For BaS (rock salt) we search for the biaxial strain in the (001) plane that gives a volume per atom of 32.45 Å³ within 0.05 Å³. Each run is a PBEsol calculation in Quantum ESPRESSO. Runs are possible only at -1, -0.5, 0, +0.5 and +1 %.

We start at 0 % and get 31.89 Å³. The current result is too low. It helps to recall that stretching a crystal usually gives it more volume. Following that, we moved to +1 %, with a result of 32.43 Å³. Target reached: +1 % gives 32.43 Å³, close enough to 32.45 Å³.